Calculations with LDA in Quantum ESPRESSO were used to find the pressure at which Os (hcp) attains a volume per atom of 13.54 Å³, within 0.02 Å³. The settings available for the runs are limited to 0, 2.5, 5 and 7.5 GPa.

The first run, at 0 GPa, gave 13.66 Å³. Because pressure lowers the volume per atom, a value that is too high indicates on which side the next setting should lie. Accordingly, 5 GPa was tried, with a result of 13.51 Å³. With the target enclosed by the runs at 0 GPa and 5 GPa, the setting 2.5 GPa was chosen in between. It yielded 13.59 Å³. The search ended without a suitable setting. The target of 13.54 Å³ lies between the results for the neighbouring settings 2.5 GPa and 5 GPa, but neither is within the tolerance. The closer of the two is 5 GPa, with 13.51 Å³, and a straight line between the two results reaches the target at about 4.1 GPa.